Searching crystals of space group Cmcm for a crystal with a chosen Drude plasma energy

Among 8 crystals of space group Cmcm, the search looks for one whose Drude plasma energy comes to 2.55 eV, give or take 0.07 eV, calculating candidates one by one with PBEsol in the unnamed plane-wave code.

Previous calculations supply the starting point here, namely the volume per atom of each candidate:

```
candidate  volume per atom (Å³)
SrSi                       26.7
VB                          8.9
MoB                        10.2
ZrSi2                      16.3
Ni2W                       12.0
TaB                        11.1
NbB                        11.2
TiB                        10.4
```

Past results for crystals of space group Cmcm suggest that a larger volume per atom mostly comes with a lower Drude plasma energy. The search leans on that tendency when picking candidates.

The calculation begins with TaB and returns 5.15 eV. Being too high, the result points towards a larger volume per atom, so SrSi is tried next. Its volume per atom is 26.7 Å³, and it yields 2.57 eV. With that, the target of 2.55 eV is met within the tolerance, and the search has found its crystal after two runs.